We look for the biaxial strain in the (0001) plane that brings the mean nearest-neighbour distance of GaIn3Se4 (P3m1) to 2.6345 Å, to within 0.0020 Å, calculating with PBE+D3(BJ) in VASP. Calculations were possible only at -2, -1, 0, +1 and +2 %.

Starting with -2 %, we get 2.5997 Å. The value so far is too low. Since stretching a crystal usually moves its atoms apart, the next setting should lie on the side that corrects this, so we try -1 %, which gives 2.6082 Å. Going by a straight line through the last two runs, the target lies at about +2.1 %. So the next run is at +2 %, the nearest possible setting, which gives 2.6342 Å. With this result inside the tolerance, we can stop the search.